Using MACE 0.3.16 and MACE-MPA-0, we look for the biaxial strain in the (001) plane at which the calculated volume per atom of WO3 (P4/ncc) equals 14.7 Å³, allowing a deviation of 0.1 Å³. For this task, the runs have been set up at -2, -1, 0 and +2 % and at no other settings.

As a starting point we take 0 %, and the result is 14.4 Å³.

Our current result is too low, and we know that stretching a crystal usually gives it more volume. This tells us which side of the range to search, and the next run, with +2 %, gives 14.8 Å³.

This result is within the tolerance, which completes the search.

For an exact value of 14.7 Å³, interpolation between the runs gives a setting of about +1.50 %.